Among 11 crystals that contain sulfur, we look for one with a band gap of 3.1 eV within 0.1 eV. The band gap is calculated for one candidate at a time with HSE06@PBE in GPAW. Structure relaxation had been done separately with r2SCAN.

The mean atomic mass of each candidate is already known and is listed below.

\begin{tabular}{lrr}
\hline
candidate & structure & mean atomic mass (u) \\
\hline
BaLi2GeS4 & I-42m & 44.01 \\
ZnCd4Se2S3 & Imm2 & 76.91 \\
Cd3Se2S & I-4m2 & 87.87 \\
RbInS2 & I4/mcm & 66.10 \\
Mg3Zn2Cd3S8 & Pm & 49.84 \\
Ca3Zn2CdSe3S3 & P31m & 58.04 \\
PbSnS2 & Amm2 & 97.51 \\
AlGaCdTe2S2 & C2 & 75.49 \\
ZnGa2S4 & I-42m & 47.58 \\
Zn2Cd3Se2S3 & Cm & 72.21 \\
CaSO4 & Cmcm & 22.69 \\
\hline
\end{tabular}

Earlier results for crystals that contain sulfur show that those with a higher mean atomic mass mostly have a smaller band gap. This guides the choice among the candidates.

The first candidate is PbSnS2, with a band gap of 1.1 eV. The result is below the target. A lower mean atomic mass is chosen next: AlGaCdTe2S2, with 75.49 u, which gives 2.0 eV. The last two results, joined by a straight line, point to a mean atomic mass of about 48.58 u. ZnGa2S4 is nearest among those left (47.58 u) and gives 3.1 eV. This crystal is the one that was sought. Its value matches the target of 3.1 eV within the tolerance.